The Fermi velocity of SrGa2 (P6/mmm) as a function of strain along [1-100] under uniaxial stress

We look for the strain along [1-100] under uniaxial stress at which the Fermi velocity of SrGa2 (P6/mmm) reaches 5.56 ×10⁵ m/s, within 0.03 ×10⁵ m/s, using PBEsol in FLEUR MaX-R8.1. The structures had been relaxed beforehand with r2SCAN. Only the settings 0, +1.5, +3 and +4.5 % are available for runs.

A first run at +3 % returns 5.38 ×10⁵ m/s.

Since the result falls short and a single run cannot show the direction, we probe +1.5 %. The result is 5.55 ×10⁵ m/s. Target reached: +1.5 % gives 5.55 ×10⁵ m/s, using two runs in total.